This section finds the biaxial strain in the (111) plane that gives ZrPtGe (half-Heusler) a volume per atom of 20.3 Å³, within 0.1 Å³. All runs used MACE-MPA-0 as implemented in MACE 0.3.16. Only -2, -1, 0, +1 and +2 % are available as settings for the runs.

At 0 %, the result is 19.8 Å³. The current result is too low. Because stretching a crystal usually gives it more volume, the search moved to +2 %, which gave 20.3 Å³. The result is close enough to 20.3 Å³, so no further runs were needed.